### Determination of the share of Te replaced by Se that yields a prescribed density in ZnCdTe2 (P-4m2)

At which share of Te replaced by Se does the density of ZnCdTe2 (P-4m2) come to 5.518 g/cm³, within 0.010 g/cm³? This is determined below with MACE-MPA-0+D3(BJ) in MACE 0.3.16. The settings considered here are restricted to 0, 25, 50, 75 and 100 %.

The search is begun at 25 %, where 5.643 g/cm³ is found. The value is too high. To determine which way the setting should be changed, a further run is performed at 50 %, which gives 5.580 g/cm³.

A linear estimate from the last two runs places the target near 75 %. The closest setting available is 75 %, and it yields 5.521 g/cm³. This lies within the tolerance, and the search was concluded after three runs.

All runs described above are listed in the table below in the order in which they were performed.

| share replaced (%) | density (g/cm³) |
|---|---|
| 25 | 5.643 |
| 50 | 5.580 |
| 75 | 5.521 |